The biaxial strain in the (0001) plane at which La2O3 (P-3m1) reaches a target band gap

At which biaxial strain in the (0001) plane does the band gap of La2O3 (P-3m1) come to 5.46 eV, within 0.01 eV? We determine this with HSE06@PBE in GPAW. The calculations start from crystal structures relaxed with PBEsol. Calculations are possible at 0, +0.75, +1.5 and +2.25 % and at no intermediate or further settings.

The search begins at 0 %, where the result is 5.72 eV. A first result above the target at the outermost setting leaves only one direction open. The search therefore turns to +1.5 % and finds 5.55 eV. A linear estimate from the last two runs places the target near +2.29 %. We run at +2.25 %, the closest setting available, and obtain 5.46 eV. The value falls within the tolerance, and the search concludes here.